The question is which of 17 crystals that contain sulfur reaches a formation energy of -2.46 eV/atom within 0.08 eV/atom. Calculations with SevenNet-l3i5 in SevenNet address one candidate at a time. For each candidate, the volume per atom is already available from earlier calculations. Values are listed below.

```
candidate   structure  volume per atom (Å³)
Pb2SeS           R-3m                28.583
Rh3Sn2S2         R-3m                18.220
GeBiSbS4        I-4m2                24.380
AlGa3Ag4S8         C2                22.069
HfSnS4         I4_1/a                21.427
ZrTiS3O          Amm2                19.118
HfTi3S8          Cmmm                20.685
BaFe2S3          Cmcm                20.251
Si4Se7S            C2                26.977
CaTi2PbSO5       Amm2                15.153
SiGe3S8            C2                24.365
ZrSO            P2_13                15.992
HfPbSO2        P4/mmm                17.612
Zn3CdSO3           Pm                15.541
La2TiMnS6       Fm-3m                20.275
Pb3TeSeS         P3m1                30.737
La4Se3SO4          Cm                20.682
```

The choice relies on earlier results for crystals that contain sulfur: where the volume per atom is larger, the formation energy is mostly higher. Starting with Zn3CdSO3, the calculation gives -1.10 eV/atom. A candidate with a smaller volume per atom should bring the value down. The next one is CaTi2PbSO5, whose volume per atom is 15.153 Å³, and it gives -2.47 eV/atom. This crystal is the one sought. Search complete.